For ScAlInN3 (Imm2), the question was at which strain along [001] under uniaxial stress its minimum direct gap would equal 2.012 eV, within 0.010 eV. It was answered with PBEsol calculations run in GPAW. The settings open to the runs were limited to 0, +0.8, +1.6 and +2.4 %.

The search began at 0 %, which gave 2.087 eV. The value from the first run, made at the edge of the available settings, was too high. This left settings on one side only. +0.8 % came next and gave 2.016 eV. This met the target within the tolerance. In all, two runs were made.